Searching among crystals that contain zinc for a target band gap

The search covers 13 crystals that contain zinc, of which one with a band gap of 1.52 eV, to within 0.09 eV, is required. Each candidate is calculated individually with PBE+D3(BJ) in Quantum ESPRESSO 7.5. These calculations start from structures that had already been relaxed with PBEsol.

The following table lists the candidates together with their known mean atomic mass.

| candidate | mean atomic mass (u) |
|---|---|
| MgZnO2 (C2/m) | 30 |
| ZnCu (R-3m) | 64 |
| ZnF2 (rutile) | 34 |
| ZnCdO2 (P4/mmm) | 52 |
| Zn2GeSnO6 (R3) | 42 |
| MgZnCd2O4 (Pm) | 47 |
| ZnPbAsP (P3m1) | 95 |
| ZnCdGe2O6 (R3) | 42 |
| Mg2Zn3O5 (I-4m2) | 32 |
| ZnCdTe2 (P3m1) | 108 |
| MgZn7O8 (Pm) | 38 |
| ZnHgPI (Pmm2) | 106 |
| ZnS (P6_3mc) | 49 |

The choice is guided by a trend in earlier results for crystals that contain zinc: those with a higher mean atomic mass mostly show a smaller band gap.

The first calculation, for ZnHgPI, gives a band gap of 1.24 eV.

This result is too low, so a crystal with a lower mean atomic mass is taken next: ZnPbAsP, with a mean atomic mass of 95 u. It gives 0.00 eV.

For ZnPbAsP, the value departs from the target rather than approaching it. This shows that the mean atomic mass is not all that matters, and further candidates are considered. Since the value falls short of the target, the next candidate should have a lower mean atomic mass. The choice falls on ZnCdO2 (52 u), which gives 0.00 eV.

Being too low, this value points to a crystal with a lower mean atomic mass. Mg2Zn3O5, with 32 u, is calculated next and gives 1.46 eV.

This crystal thus satisfies the criterion, and the search ends here.